At which uniaxial strain along x does the shortest interatomic distance of AlP (zinc blende) reach 2.375 Å, within 0.002 Å? This is determined by calculations with PBE in the unnamed plane-wave code. No settings other than -5.84, -1.24, -0.29 and 0 % were considered in the calculations.

The search is started at 0 %, where 2.385 Å is obtained. The next run used −0.29 %, which gave 2.383 Å. This setting was chosen on the side indicated by physics, since stretching a crystal usually moves its atoms apart and the preceding value was too high. A linear estimate through the last two results gives about −1.45 %. The closest available setting, −1.24 %, is used next and yields 2.375 Å. This value lies within the tolerance, so the search was concluded after three runs.